Adjustment of biaxial strain in the (0001) plane to meet a band gap specification for SrZrN2 (R-3m)

Target: a band gap of 1.90 eV for SrZrN2 (R-3m), within 0.01 eV. The setting varied is biaxial strain in the (0001) plane, and the band gap is calculated with GLLB-SC using GPAW. Before these calculations, all structures were relaxed using HSE06. Only the following settings can be checked: 0, +1.2, +2.4 and +3.6 %.

Starting at 0 % yields 1.74 eV. Run one was made at the end of the range and returned too low a value. That leaves settings on one side only. +1.2 % comes next and gives 1.80 eV. A straight line through the last two runs reaches the target at about +3.2 %. The nearest available setting is +3.6 %, which gives 1.90 eV. The result meets the target (1.90 eV) within tolerance. Search complete.